Finding the biaxial strain in the (0001) plane at which CdCl2 (R-3m) reaches a target band gap

To find the biaxial strain in the (0001) plane at which the band gap of CdCl2 (R-3m) is 3.41 eV, within 0.01 eV, I ran a series of calculations with PBE+D3(BJ) in Quantum ESPRESSO. I should add that I can only run the calculations at 0, +1, +2 and +3 % and at nothing in between.

The first setting was +3 %, with a result of 3.17 eV. Because the run at the end of the range already gave too low a value, the remaining candidates all lay on one side of it. Of those, +1 % was next, and it gave 3.34 eV. From a linear estimate based on the last two runs, the target should lie near +0.2 %, so I went to the nearest available setting, 0 %, and got 3.41 eV. This run, at 0 %, gave 3.41 eV, which is close enough to 3.41 eV, and so three runs were enough.